Finding a crystal with a target density among crystals that contain manganese

Which of 13 crystals that contain manganese has a density of 5.44 g/cm³, within 0.20 g/cm³? We calculate the density for one candidate at a time, with SevenNet-0 in SevenNet 0.13.0. We already have the mean atomic mass for all of them, as listed below.

| candidate | structure | mean atomic mass (u) |
|---|---|---|
| MnNi2Sb | P6_3/mmc | 74 |
| Ti2MnSnO6 | R3 | 37 |
| Mn2InB2 | Cmmm | 49 |
| MnZnAl9Mo | P-6m2 | 38 |
| Mn3Cu3Sb2As | P3m1 | 75 |
| MnPb3Te2Se2 | Pm | 136 |
| MnCoSn | P6_3/mmc | 78 |
| Mn2AsP | Pmc2_1 | 54 |
| Mn3FeIr12 | Im-3m | 158 |
| CaMnC2O6 | R-3 | 22 |
| MnHgS2 | R3m | 80 |
| MnRuAs | P-62m | 77 |
| MnZn5Cd2O8 | P3m1 | 46 |

Among crystals that contain manganese, a higher mean atomic mass mostly goes with a higher density, according to earlier results. This helps us choose.

Candidate one is Mn3FeIr12, and its density is 18.87 g/cm³. This lies above the target. A crystal with a lower mean atomic mass comes next, namely CaMnC2O6 (22 u), and the result is 3.05 g/cm³. A straight line through the last two results puts the target at a mean atomic mass of about 43 u. Of the crystals left, MnZn5Cd2O8 (46 u) comes nearest, and it gives 5.56 g/cm³. That is close enough to the target of 5.44 g/cm³, so this crystal is the answer.